**Search over strain along [110] under uniaxial stress for a target density in CaO (rock salt)**

For CaO (rock salt), runs with TM in VASP 6.6.1 search for the strain along [110] under uniaxial stress that brings the density to 3.319 g/cm³, within 0.004 g/cm³. Sampling is restricted to -2.4, -1.2, 0, +1.2 and +2.4 %, with nothing in between.

First run: 0 %, giving 3.343 g/cm³. Next is +2.4 %, chosen because stretching a crystal usually lowers its density and the value so far is too high. It gives 3.300 g/cm³. A straight line through the last two runs reaches the target at about +1.3 %. The nearest available setting, +1.2 %, gives 3.321 g/cm³. This falls within the tolerance, so the search for 3.319 g/cm³ ends with three runs.